The aim here is to find the biaxial strain in the (001) plane at which the in-plane stress of Nb3Al5 (Pmmm) reaches −1.908 GPa within 0.300 GPa, using PBEsol calculations in VASP. Runs are available at -1.5, -0.75, +0.75 and +1.5 % and at no other settings, which means the setting in question can only be one of these.

The search begins at +1.5 %, where the result is 2.811 GPa. It is known that more stretching needs more tensile stress. With the current value too high, this pointed the search toward +0.75 %, and the run there gave 1.546 GPa. A linear estimate from the last two results places the target near −1.30 %. The closest setting available is −1.5 %, where the value is −3.854 GPa. Drawing a straight line through the two most recent points puts the target at roughly −0.69 %, and the run at −0.75 %, the nearest available setting, yields −1.818 GPa. With −1.818 GPa at −0.75 %, the target of −1.908 GPa is met, after four runs in total.